We are looking among 9 crystals of space group Amm2 for one with a density of 5.179 g/cm³, give or take 0.100 g/cm³. Candidates are calculated one by one with PBE in CP2K. Here is the known mean atomic mass for every candidate.

| candidate | mean atomic mass (u) |
|---|---|
| K3TaNb2O9 | 41.87 |
| BaSrPb2 | 159.84 |
| Ta3Nb3Zn4 | 108.31 |
| CaTaNb2O6 | 50.28 |
| NbWSi4 | 64.85 |
| TiMoSi4 | 42.69 |
| Zr4In2FeCo2Ni | 82.69 |
| CaZr3Pb2O9 | 58.14 |
| Al4SbP3 | 40.33 |

Within crystals of space group Amm2, the density is mostly higher when the mean atomic mass is higher, based on earlier results. We lean on that here.

We start with Al4SbP3. Its density is 2.908 g/cm³. The result is below target, so a higher mean atomic mass is called for. Zr4In2FeCo2Ni has 82.69 u and comes out at 7.995 g/cm³. From the last two runs, a linear estimate suggests a mean atomic mass near 59.24 u. CaZr3Pb2O9 is closest among the rest at 58.14 u, and it comes out at 6.468 g/cm³. That is too high, so we move to a crystal with a lower mean atomic mass: K3TaNb2O9, at 41.87 u. It gives 5.230 g/cm³. So this is the one, and the search ends here.